## Finding the strain along [100] under uniaxial stress that sets the density of Ga2SbAs (Pmc2_1)

Worked exercise: using SevenNet-0+D3(BJ) in SevenNet 0.13.0, determine the strain along [100] under uniaxial stress for which the density of Ga2SbAs (Pmc2_1) equals 5.430 g/cm³ to within 0.004 g/cm³. It should be borne in mind that the computations are limited to -2, -1, 0, +1 and +2 %.

The first run, at -1 %, gives 5.475 g/cm³. Our value is too high at this stage. Since stretching a crystal usually lowers its density, the next setting to try is +1 %, and it gives 5.432 g/cm³. This lies within the tolerance, so we are finished after two runs.